**The share of Sb replaced by As at which GaSb (zinc blende) reaches a chosen volume per atom**

We look for the share of Sb replaced by As that brings the volume per atom of GaSb (zinc blende) to 25.0 Å³, allowing a deviation of 0.3 Å³. Each run uses LDA in CP2K. We are restricted to runs at 0, 25, 50, 75 and 100 %.

The search begins with a run at 25 %, which gives 26.4 Å³.

The value is above the target. With only one run, the direction is not yet known, so we try 50 % as well and obtain 25.0 Å³. This meets the target of 25.0 Å³ within the tolerance, and the search ends.